# A search of crystals of space group Pm-3m that contain sulfur for a given static permittivity

Among 8 crystals of space group Pm-3m that contain sulfur, one is to be found whose static permittivity equals 14.2 within a tolerance of 0.3. The candidates are calculated one after another, with PBEsol in VASP 6.6.1.

Earlier calculations provide the band gap for every candidate, as given in the following table.

| candidate | band gap (eV) |
|---|---|
| K8Se3S | 2.14 |
| Na8Se3S | 2.08 |
| Sr3PbS4 | 1.35 |
| Sr4TeS3 | 2.00 |
| Li8SO3 | 3.23 |
| Li8Se3S | 2.81 |
| Ba4SeS3 | 1.97 |
| Na8SeS3 | 2.30 |

For crystals of space group Pm-3m that contain sulfur, earlier results indicate that the static permittivity is mostly lower where the band gap is larger. This trend is used in choosing the next candidate. The first candidate is Na8SeS3, and its static permittivity is found to be 6.9. Since the result falls short of the target, the next candidate should have a smaller band gap. Sr4TeS3 is chosen (2.00 eV), and 14.3 is obtained. Since the target of 14.2 is met within the tolerance, this crystal is taken as the answer.